The electron affinity of films with (11-20) faces: locating a target value

This example searches among 10 films with (11-20) faces. The goal is an electron affinity of 4.45 eV, within 0.04 eV. Each run calculates one candidate with HSE06@PBE in GPAW. Before these calculations, the structures had been relaxed with LDA. From earlier calculations, each candidate has a known band gap. The table gives them.

| candidate | crystal structure | film | band gap (eV) |
|---|---|---|---|
| MgZn3O4(11-20) | P3m1 | 6.4 Å | 3.619 |
| Zn2TeSe(11-20) | P3m1 | 4.1 Å | 3.685 |
| ZnTe(11-20) | wurtzite | 8.5 Å | 3.030 |
| SnPbTe2(11-20) | R-3m | 8.9 Å | 0.924 |
| MgSnSeS(11-20) | R3m | 5.9 Å | 2.284 |
| Pb2SeS(11-20) | R3m | 4.2 Å | 2.205 |
| Al2CO(11-20) | P-6m2 | 3.4 Å | 3.167 |
| In3AsP2(11-20) | P3m1 | 6.2 Å | 1.029 |
| CaZrO3(11-20) | P3m1 | 5.3 Å | 4.921 |
| CsICl2(11-20) | R-3m | 6.0 Å | 3.434 |

Earlier results for films with (11-20) faces show that those with a larger band gap mostly have a smaller electron affinity. We use this to choose the next candidate.

The first candidate is MgSnSeS(11-20). Its electron affinity comes out as 2.94 eV. The result lies below the target. So we turn to In3AsP2(11-20), which has a smaller band gap of 1.029 eV. Its value is 4.43 eV. For In3AsP2(11-20) we get 4.43 eV. This is close enough to 4.45 eV. In total we made two runs.